The aim of this search is to find the biaxial strain in the (0001) plane at which the density of In6SbAs2P3 (P3m1) reaches 5.277 g/cm³, within 0.006 g/cm³. Each setting is checked by a calculation with PBEsol in Quantum ESPRESSO. No runs can be made between the listed settings, which are -1.5, -1, -0.5 and 0 %.

Starting at 0 %, the workflow obtains 5.241 g/cm³.

The value obtained so far is too low. Because stretching a crystal usually lowers its density, the search moves to -0.5 %, which gives 5.278 g/cm³.

The value is close enough to the target, and the workflow ends the search at this point.